# A worked example: screening crystals that contain mercury by maximum zone-centre phonon frequency without LO shift

We have 13 crystals that contain mercury, and we want to find one with a maximum zone-centre phonon frequency without LO shift of 322.1 cm⁻¹, within 5.0 cm⁻¹. The maximum zone-centre phonon frequency without LO shift is calculated with Stillinger-Weber in LAMMPS, one candidate at a time.

Earlier calculations give us the bulk modulus of every candidate. These values are collected in the following table.

```
candidate	structure	bulk modulus (GPa)
Hg4Te3Se	P-43m	44.4
ZnCdHg2Te4	P-42m	45.1
HgCdSe2	Cm	52.6
Zn2Cd3Hg3Se8	Cmm2	56.5
Hg5Te2Se3	R3m	47.0
ZnHg2S3	P3m1	81.8
ZnCdHg2Te4	Pmm2	44.8
Cd5HgTe3Se3	Cm	47.2
Zn4HgTe5	I-4	50.6
Hg3SeS2	Cm	62.4
Hg3SeS2	I-4m2	62.2
Zn3Cd2HgSe6	P3m1	59.9
Hg6Te4SeS	C222	47.1
```

Earlier calculations on crystals that contain mercury show a trend that guides our choice: crystals of this kind with a higher bulk modulus mostly have a higher maximum zone-centre phonon frequency without LO shift. First we take Cd5HgTe3Se3, for which the maximum zone-centre phonon frequency without LO shift is 234.3 cm⁻¹. Since the value is too low, a crystal with a higher bulk modulus is chosen next. This is Hg3SeS2 (I-4m2), with 62.2 GPa, and it gives 343.3 cm⁻¹. If we draw a straight line through the last two results, it reaches the target at a bulk modulus of roughly 59.3 GPa. The closest remaining candidate is Zn3Cd2HgSe6 (59.9 GPa), which gives 322.6 cm⁻¹. Because this result is within the tolerance, this crystal is the one we were looking for.